At which biaxial strain in the (0001) plane does CaBe2CS (P3m1) attain a static permittivity of 15.0, within 0.1? The question was addressed by a series of PBE calculations in VASP. No settings other than 0, +1.2, +2.4 and +3.6 % are accessible in the calculations.

The first run, at 0 %, gave 14.6.

A value that was too low was obtained with the first run, which used an extreme setting. Settings on one side only are left to be tried. +1.2 % was run next and yielded 15.0. The required value of 15.0 is reproduced within the tolerance. No further settings were tried.